The question is this. At what pressure does the volume per atom of TaVSe5 (I4mm) reach 36.377 Å³, within 0.600 Å³? We answer it with PBEsol calculations in GPAW. The available settings are 0, 2, 4 and 8 GPa. No others can be run.

Run one, at 4 GPa, returns 32.875 Å³.

So far the value is too low. Since pressure lowers the volume per atom, the search moves to 2 GPa. The result is 34.680 Å³.

A straight line through the last two runs reaches the target at about 0.1 GPa. The nearest setting available is 0 GPa. It gives 36.240 Å³.

The result falls within the tolerance. No further runs are needed.